Finding the pressure that gives BiSbTe3 (P2/m) a target band gap

Target: a band gap of 0.376 eV for BiSbTe3 (P2/m), within 0.007 eV. The pressure is varied in r2SCAN+D3(BJ) runs with the unnamed plane-wave code. Settings are limited to 0, 0.5, 1 and 1.5 GPa.

At 0 GPa, the first run gives 0.486 eV.

Because the first run already sits at the end of the available range and its result is too high, the search continues on the one remaining side with 1 GPa, which yields 0.380 eV.

This meets the target of 0.376 eV within tolerance, and no further runs are needed.